Target: band gap of 3.788 eV for AlBN2 (R3m), within 0.008 eV. Setting to vary: biaxial strain in the (0001) plane. Calculations with r2SCAN in VASP. Structures were relaxed beforehand with a different method, PBEsol. Settings are limited to -2, -1, 0, +1 and +2 %. Other values cannot be run.

Started at 0 %. Result: 3.705 eV. Under the target. A second setting is needed, +1 %. Result is 3.764 eV. Right direction, not far enough. Next: +2 %. It gives 3.802 eV. There is no setting that works. +1 % gives a result on one side of 3.788 eV, +2 % on the other. Both are outside the tolerance. We keep +2 %, with 3.802 eV, as the closest. Between the two, a straight line reaches the target at about +1.6 %.